## Looking among crystals that contain iodine for a set density

Of 15 crystals that contain iodine, one is sought whose density is 3.621 g/cm³, within 0.080 g/cm³. Runs use MACE-MPA-0+D3(BJ) in MACE, one candidate after another.

Known in advance for every candidate is its mean atomic mass, given here.

| candidate | structure | mean atomic mass (u) |
|---|---|---|
| NbIBrO | C2 | 78.93 |
| K2PtIBr3 | Amm2 | 91.41 |
| LiI | wurtzite | 66.92 |
| La2I3Cl3 | Amm2 | 95.61 |
| MnPbI2Cl2 | P2/m | 97.81 |
| CdI2 | P4_2/nmc | 122.07 |
| GaCuI4 | P2/m | 106.81 |
| Cs2Sn2I3Br3 | Pmmm | 112.37 |
| YI3 | C2/m | 117.40 |
| Ca3H2I4 | I4/mmm | 69.98 |
| SI2 | rutile | 95.29 |
| MgZnI2Br2 | Pmm2 | 83.88 |
| Ba2C2S2IN2Cl | Pm | 55.32 |
| InAgI2Br2 | P2/m | 106.05 |
| SnPbI6 | R3 | 135.91 |

Among crystals that contain iodine, a higher mean atomic mass has mostly gone with a higher density in earlier results. The search uses this as a guide, within crystals that contain iodine. The first candidate is SnPbI6, with a density of 5.433 g/cm³. Since the value is too high, MgZnI2Br2 is chosen for its lower mean atomic mass of 83.88 u. Its result is 4.217 g/cm³. A straight line through the last two results puts the target at a mean atomic mass of about 58.38 u. Of those left, Ba2C2S2IN2Cl comes nearest (55.32 u) and gives 3.538 g/cm³. Linear estimate from the last two results: a mean atomic mass of about 58.81 u. The closest remaining candidate is LiI, at 66.92 u. It gives 3.599 g/cm³. The crystal matches the target of 3.621 g/cm³, so no further crystals need checking.